**Search among crystals that contain barium for a given maximum zone-centre phonon frequency without LO shift**

The task is to find, among 16 crystals that contain barium, one with a maximum zone-centre phonon frequency without LO shift of 880 cm⁻¹ to within 20 cm⁻¹. Candidates are calculated one by one with MACE-MPA-0 in MACE 0.3.16.

The table below lists the mean nearest-neighbour distance for each candidate, taken from earlier calculations.

```
candidate,mean nearest-neighbour distance (Å)
BaNi2AsP (I4mm),2.489
BaBe3O4 (P-62c),1.743
Ba3Zr2Te7 (I4/mmm),3.030
Ba2SbPO6 (Fm-3m),2.066
BaRu2PbO6 (I-42m),2.155
BaTiO3 (Amm2),2.070
Ba2TaFeO6 (Fm-3m),2.204
BaSrGa4 (Pmmm),2.862
BaNb2SnO6 (P4/mmm),2.234
BaCaCu2Se4 (P4/mmm),2.665
BaMgIrO4 (I4mm),2.075
BaCaGe2O6 (P4/mmm),2.078
Ba2ZrSnO6 (Fm-3m),2.278
Ba2RuPbO6 (P4/mmm),2.228
BaSrVSnO6 (P3m1),2.131
BaZr2SnO6 (P4/mmm),2.280
```

Among crystals that contain barium, a larger mean nearest-neighbour distance has mostly gone with a lower maximum zone-centre phonon frequency without LO shift in earlier results, and the choice is guided by this. The search begins with BaRu2PbO6, which gives 539 cm⁻¹. The result falls short of the target. The next candidate is therefore BaBe3O4, whose mean nearest-neighbour distance is smaller at 1.743 Å, and it yields 875 cm⁻¹. With the target of 880 cm⁻¹ met within the tolerance, the search ends here, after two runs, with this crystal.